Screening of crystals with the Heusler structure for a target minimum optical phonon frequency

To identify a crystal with a minimum optical phonon frequency of 150 cm⁻¹ (tolerance 6 cm⁻¹) among 13 crystals with the Heusler structure, PBEsol calculations were run in GPAW for one candidate at a time.

Values of the volume per atom from earlier calculations are given for all candidates in the table that follows.

| candidate | volume per atom (Å³) |
|---|---|
| AlRu2W | 14.0 |
| MnRu2Si | 12.6 |
| Li2InPb | 20.1 |
| Ca2AuAs | 22.9 |
| FeRu2Si | 12.5 |
| VAlOs2 | 13.4 |
| Ni2AgGe | 12.7 |
| Al2CoPt | 13.0 |
| Al2CoRh | 12.4 |
| LiAlAg2 | 15.2 |
| Ta2GaMo | 16.3 |
| Li2MgPb | 19.1 |
| Li2CdGe | 16.1 |

The choice was guided by earlier results for crystals with the Heusler structure, in which a larger volume per atom mostly went with a lower minimum optical phonon frequency.

1. The first candidate was LiAlAg2, for which the minimum optical phonon frequency came out as 106 cm⁻¹.
2. The next candidate, FeRu2Si, was chosen for its smaller volume per atom of 12.5 Å³, because the previous value was too low. It gave 224 cm⁻¹.
3. According to a linear estimate, the target corresponded to a volume per atom of about 14.2 Å³. The next candidate was AlRu2W (14.0 Å³), which gave 148 cm⁻¹.

This value agreed with the target of 150 cm⁻¹ within the tolerance, and the crystal was taken as the one sought.